## Pressure as a control on the density of ZrHfSe2O2 (Pmm2)

At which pressure does the density of ZrHfSe2O2 (Pmm2) come to 6.54 g/cm³, within 0.03 g/cm³? We answer this with MACE-MPA-0 calculations in MACE. Runs are available at 0, 2, 4, 6 and 8 GPa and at no other setting.

The search begins at 6 GPa, which gives 6.66 g/cm³. It is known that pressure raises the density. As the present result is too high, the search continues with 2 GPa and finds 6.39 g/cm³. From the last two runs, a linear estimate puts the target at about 4.2 GPa. The run at 4 GPa, the nearest available setting, returns 6.53 g/cm³. That meets the target of 6.54 g/cm³ within the tolerance, and the search stops after three runs.

The table below lists every run described above, in the order we carry them out.

| pressure (GPa) | density (g/cm³) |
|---|---|
| 6 | 6.66 |
| 2 | 6.39 |
| 4 | 6.53 |